Goal: find the strain along [100] under uniaxial stress at which the minimum direct gap of Si2Ge3SnN8 (Pm) reaches 2.218 eV, within 0.008 eV. Calculations with PBEsol in GPAW. We can compute at 0, +0.8, +1.6 and +2.4 %, and at no setting in between.

Run 1: +2.4 %, result 2.064 eV.

Starting at an end of the range gave a value that was too low. That leaves settings on one side only. The next run uses +0.8 % and gives 2.178 eV.

A straight line through the last two runs reaches the target near +0.24 %. Nearest available setting 0 % gives 2.217 eV.

Close enough to the target of 2.218 eV. Search finished.